### Tuning the maximum atomic spin moment of VWO4 (Pmn2_1) by biaxial strain in the (010) plane

This search finds the biaxial strain in the (010) plane for which VWO4 (Pmn2_1) reaches a maximum atomic spin moment of 1.28 μB, with a tolerance of 0.01 μB. Runs use PBE in Quantum ESPRESSO. Runs are possible only at -1.5, 0, +1.5 and +3 %.

A first calculation at 0 % yields 1.24 μB.

The value is below target. To find the direction, the next run is at +3 %: 1.32 μB.

A straight line through the last two runs reaches the target near +1.5 %. The nearest available setting, +1.5 %, gives 1.27 μB.

With this result inside the tolerance, the search ends. It took three runs.